Choosing the biaxial strain in the (001) plane at which Ti2NbVN4 (Pmmm) attains a required volume per atom

At which biaxial strain in the (001) plane does the volume per atom of Ti2NbVN4 (Pmmm) reach 9.31 Å³, to within 0.02 Å³? Calculations with PET-OMAD-S in UPET are used to find out. The choice of settings is limited to -3, -2, -1 and 0 %, and no further values can be calculated.

The search starts at 0 %. The result there is 9.41 Å³.

The value so far is too high. Since stretching a crystal usually gives it more volume, the next setting to try is -1 %, which gives 9.30 Å³.

That is close enough to the target to count, and the search ends here.

Between the runs, the value should equal 9.31 Å³ exactly at about -0.91 %, by interpolation.